**Finding a crystal with a given density among crystals of two elements**

The question is this. Which of 9 crystals of two elements has a density of 3.53 g/cm³, within 0.40 g/cm³? The density is calculated for one candidate at a time, with r2SCAN in VASP. The mean atomic mass requires no new calculation. The table shows it for every candidate.

| candidate | structure | mean atomic mass (u) |
|---|---|---|
| LuS | zinc blende | 103.52 |
| Au3Rh | Cu3Au type | 173.45 |
| ZnS | P6_3mc | 48.72 |
| AgO | P2_1/c | 61.93 |
| AuPd3 | Cu3Au type | 129.06 |
| CaC2 | C2/m | 21.37 |
| YbSi | Cmcm | 100.57 |
| Al5Ni | P2/m | 32.27 |
| Ag2Mo5 | Fmmm | 99.36 |

We draw on earlier results for crystals of two elements. In these, a higher mean atomic mass usually comes with a higher density. The search is guided accordingly.

A first calculation, for CaC2, gives a density of 2.18 g/cm³. The value is too low. A higher mean atomic mass is called for, so Al5Ni comes next (32.27 u). The result is 3.70 g/cm³. This is the crystal we were looking for.